r2SCAN calculations in VASP, one candidate at a time, are used to find which of 13 crystals of two elements has a density of 7.0 g/cm³ to within 0.2 g/cm³.

Each candidate's mean atomic mass is known in advance, as follows:

```
candidate           mean atomic mass (u)
SiO2 (fluorite)                     20.0
NbP2 (cubic Laves)                  51.6
MgS (wurtzite)                      28.2
RuBi3 (ReO3 type)                  182.0
SnF3 (Fm-3m)                        43.9
AuW (zinc blende)                  190.4
Zr2O (rutile)                       66.1
CsMg3 (Pmm2)                        51.5
InAs (CsCl type)                    94.9
Ti3Si (Fm-3m)                       42.9
Cs3Hg (Cu3Au type)                 149.8
TeS2 (fluorite)                     63.9
NiGe (R-3m)                         65.7
```

In earlier results for crystals of two elements, mean atomic mass and density mostly rise together: a higher mean atomic mass goes with a higher density. The next candidate is chosen on that basis. Ti3Si is calculated first and gives 4.6 g/cm³. Too low, so a crystal with a higher mean atomic mass is next: InAs (mean atomic mass 94.9 u). It gives 7.1 g/cm³. This crystal is the one that was looked for, and the search ends.